We require a crystal, from 12 crystals that contain tin, whose maximum zone-centre phonon frequency without LO shift is 306.37 cm⁻¹ (tolerance 10.00 cm⁻¹). Each candidate is calculated in turn with the unnamed code at the rVV10 level.

The mean nearest-neighbour distance of each candidate is known from earlier calculations and is listed below.

```
candidate  structure  mean nearest-neighbour distance (Å)
Ga2Sn2Te5      P-3m1                               2.9760
GeSnSe2       Pmc2_1                               2.6632
SnS2       CdI2 type                               2.6241
CuSnO2          P4mm                               2.0505
GeSnBi4S8       C2/m                               2.7804
ZrSn3S8        P-3m1                               2.6141
Sn3SeS5           R3                               2.6367
MoSnTe4        P-6m2                               2.9649
SnO2       CdI2 type                               2.1352
CdSnS2        P4/mmm                               2.8527
TiSnSeS3        P3m1                               2.5532
SnF4            C2/c                               2.0803
```

The selection draws on earlier results for crystals that contain tin, in which a larger mean nearest-neighbour distance has mostly been accompanied by a lower maximum zone-centre phonon frequency without LO shift.

1. Ga2Sn2Te5 was calculated first and gives 149.88 cm⁻¹.
2. This is below the target, so a crystal with a smaller mean nearest-neighbour distance was chosen next: ZrSn3S8, whose mean nearest-neighbour distance is 2.6141 Å. It gives 333.04 cm⁻¹.
3. The last two results, joined by a straight line, point to a mean nearest-neighbour distance of about 2.6668 Å. GeSnSe2, with 2.6632 Å, is the closest remaining candidate and gives 202.15 cm⁻¹.
4. Next comes SnS2, chosen for its smaller mean nearest-neighbour distance of 2.6241 Å because the last result was too low, and it yields 313.40 cm⁻¹.

The result lies within tolerance of the target of 306.37 cm⁻¹, so the search closes with this crystal.